Out of 11 crystals of three elements, we look for one with an effective hole mass of 0.88 mₑ, within 0.06 mₑ, and compute the effective hole mass one candidate at a time with revTPSS in VASP 6.6.1.

The table below collects the minimum direct gap of each candidate, as earlier calculations give it.

| candidate | structure | minimum direct gap (eV) |
|---|---|---|
| MgGeN2 | P2_1/c | 2.48 |
| PbTiO3 | cubic perovskite | 1.65 |
| Na2HCl | R-3m | 4.62 |
| ZnCdTe2 | R3m | 0.93 |
| LiNbO3 | R-3 | 3.82 |
| TlReS4 | I4_1/amd | 1.14 |
| NbTl3Se4 | I-43m | 1.97 |
| ZrCdN2 | R-3m | 2.24 |
| Cd2SeS | P-4m2 | 0.91 |
| GaAlSb2 | R3m | 0.59 |
| Ba2Ta2O7 | Fd-3m | 1.21 |

We lean on a trend from earlier results. In crystals of three elements, the ones with a larger minimum direct gap mostly show a larger effective hole mass, and that tells us where to look. We try Cd2SeS first and find 0.24 mₑ. That is too low, so we pick a crystal with a larger minimum direct gap: NbTl3Se4, at 1.97 eV, which gives 0.67 mₑ. Fitting a straight line to the last two results, we land at a minimum direct gap of roughly 2.49 eV. Among those left, MgGeN2 is closest with 2.48 eV, and it gives 0.87 mₑ. That is the one we want, so we stop the search after three runs.